Using PBE in VASP 6.6.1, we look for the pressure that brings the lattice parameter a of CdS (zinc blende) to 5.898 Å, with a tolerance of 0.006 Å. The available settings are limited to 0, 1, 2 and 4 GPa.

Starting at 0 GPa, the result is 5.932 Å.

Our current value is too high, and pressure usually shortens the lattice parameters. The search therefore moves to 1 GPa, which gives 5.898 Å.

This lies within the tolerance around the target of 5.898 Å, and the search stops after two runs.